A volume per atom of 25.260 Å³, within 0.300 Å³, is targeted for NaBr (rock salt) by varying the share of Na replaced by Li. All runs were made in VASP 6.6.1 with PBEsol. Calculations can be carried out at 0, 25, 50, 75 and 100 % only.

The initial run was done at 0 % and yields 26.076 Å³.
A result that is too high at the edge of the range leaves only one direction open. Accordingly, 50 % was chosen next, giving 23.216 Å³.
The linear estimate based on the last two points is about 14 %. Since 25 % is the nearest setting that can be used, it was run next and yields 24.700 Å³.
Between the adjacent settings 0 % and 25 %, the result passes through the target of 25.260 Å³, but both values miss it by more than the tolerance. The best available setting is therefore 25 %, with 24.700 Å³. A linear estimate puts the crossing at about 15 %.